In this example we want to find the biaxial strain in the (001) plane at which the density of Co2NiSe4 (spinel) comes to 7.288 g/cm³, within 0.010 g/cm³. We answer this with calculations using PBEsol in the unnamed plane-wave code. Only -3, -2, -1 and 0 % are available as settings for the runs, and any answer must be chosen from among them.

We begin with a first run at -3 %, which gives 7.361 g/cm³. Because the current value is too high, we need to push it the other way. Here a basic physical fact helps: stretching a crystal usually lowers its density. Following it, we choose -2 % and obtain 7.282 g/cm³. That result is close enough to the target, 7.288 g/cm³, and the search ends after two runs.